# Matching a required elastic constant C12 within a set of crystals that contain antimony

We are looking for an elastic constant C12 of 46.7 GPa, within 3.0 GPa, among 17 crystals that contain antimony. The elastic constant C12 is calculated for one crystal at a time, with MACE-MPA-0 in MACE.

We start from the mean nearest-neighbour distance of the candidates, which earlier calculations provide:

```
candidate	structure	mean nearest-neighbour distance (Å)
AlB2Sb2As	P3m1	2.24
CaPbSb4O12	P-31m	2.07
NiSb	NiAs type	2.61
Cd2AgAuSb2	R3m	2.88
GaSb	zinc blende	2.69
CaIn2SbP	P6_3mc	2.82
SnSb2O6	P-31m	2.08
MnCu3Sb2	P4mm	2.65
LiSbS2	P3m1	2.50
GaSbAsP	R3m	2.52
K2TiSb2S6	P-3	2.64
AgSbS2	R3m	2.50
Sc5CoSb3	P6_3/mcm	2.79
Al2InSb3	P3m1	2.71
InCo4Ni2Sb	R-3m	2.51
Hg3Sb2P4	P-43m	2.67
YCd4SbS4	P4/mmm	2.75
```

Among crystals that contain antimony, a larger mean nearest-neighbour distance has mostly gone with a lower elastic constant C12 in earlier results, which tells us where to look. The first candidate is CaIn2SbP. Its elastic constant C12 comes out as 23.2 GPa. Since the result is too low, MnCu3Sb2 comes next. Its mean nearest-neighbour distance of 2.65 Å is smaller. The calculation gives 38.0 GPa. Using a linear estimate through the last two points, we aim for a mean nearest-neighbour distance of about 2.55 Å. That leads us to GaSbAsP, with 2.52 Å, and the result is 20.4 GPa. The result for GaSbAsP moved away from the target, against the rule of thumb. So the mean nearest-neighbour distance is not all that counts here. Since the result is too low, AlB2Sb2As comes next. Its mean nearest-neighbour distance of 2.24 Å is smaller. The calculation gives 71.8 GPa. Too high a result points to a larger mean nearest-neighbour distance, and LiSbS2, at 2.50 Å, is calculated next, yielding 45.2 GPa. The result is close enough, so the search can stop here with this crystal.